At which thickness of a film with (110) faces does Na2S (antifluorite) have an ionisation energy of 5.25 eV, within 0.01 eV? The calculations below, done with HSE06@PBE in GPAW, answer this. Structure relaxation was done earlier, with LDA. We can only run the calculations at 6.8, 11.3, 15.8 and 20.3 Å.

The first setting is 20.3 Å. The result is 5.37 eV. With the first run at the limit of the range giving a value that was too high, every remaining setting lies on one side of it. Next in line was 15.8 Å, which gave 5.36 eV.

Right direction, too short a step. Going further, to 11.3 Å, gives 5.33 eV. The value moved toward the target but did not reach it. At 6.8 Å, further along, it is 5.25 eV. So the setting is 6.8 Å: it gives 5.25 eV, close enough to 5.25 eV.